This study seeks the biaxial strain in the (100) plane that brings the strain normal to the plane of MgZnO2 (I-42d) to −1.8 %, within 0.2 %, by means of rigid-ion Morse calculations with LAMMPS. Calculations could be carried out only at -1, -0.5, +0.5 and +1 %.

The first run, at +0.5 %, gives −0.8 %. The value obtained so far is too high. Since a crystal that is stretched in a plane usually gets thinner across it, the next run used +1 %, which gave −1.7 %. With this result inside the tolerance, the search is complete after two runs in total.